Which biaxial strain in the (001) plane puts the volume per atom of AlF3 (ReO3 type) where we want it

The question is at which biaxial strain in the (001) plane the volume per atom of AlF3 (ReO3 type) reaches 11.39 Å³, within 0.03 Å³. I answered it with PBEsol calculations in Quantum ESPRESSO 7.5. The settings available are -3, -2, -1 and 0 %. No other values can be run.

I started at 0 %, which gives 11.80 Å³. The value so far is too high. Since stretching a crystal usually gives it more volume, the next setting to try is -2 %, and that gives 11.39 Å³. The result is within the tolerance around the target, which ends the search after two runs.